The task is to find the biaxial strain in the (0001) plane at which Hf2Se3S (P3m1) has a volume per atom of 22.50 Å³, to within 0.05 Å³. The calculations use PET-OMat-S+D3(BJ) in UPET 0.3.1. Keep in mind that runs exist only for -3, -2, -1 and 0 %, so the answer must be one of these settings.

Run one is made at 0 %. It gives 23.60 Å³. The value so far is too high. Since stretching a crystal usually gives it more volume, the next setting to try is −2 %, which gives 22.88 Å³.

From the last two runs, a linear estimate places the target at roughly −3.1 %. The next run is at −3 %, the closest available setting, and yields 22.52 Å³. That result is close enough to the target of 22.50 Å³, and no further runs are needed.